# Finding the share of Ge replaced by Si at which BaAlGeH (P3m1) reaches a target lattice parameter c

The aim is to find the share of Ge replaced by Si at which BaAlGeH (P3m1) has a lattice parameter c of 5.2429 Å, within 0.0010 Å. Each run is a PBE calculation in Quantum ESPRESSO. No settings other than 0, 33.3, 66.7 and 100 % can be run.

At 100 %, the result is 5.2310 Å.
Too low at the extreme setting, so the next run moves inward. At 33.3 % the result is 5.2431 Å.
This is within the tolerance, and the search ends after two runs.